To find the biaxial strain in the (010) plane for which the band gap of TaNbO5 (Pm) is 1.643 eV (within 0.020 eV), I ran a series of PBEsol calculations in Quantum ESPRESSO 7.5. The crystal structures had been relaxed with PBE before these calculations. Only -1, 0, +1 and +2 % can be used as settings.

At 0 %, the first calculation yields 1.704 eV. This is above the target, and a single run does not show which way to go, so I made a second run at +2 %. It gives 1.991 eV.

The last step went in the wrong direction, so I moved to the other side, to −1 %. It gives 1.653 eV. The value is within the tolerance, so the search was complete after three runs.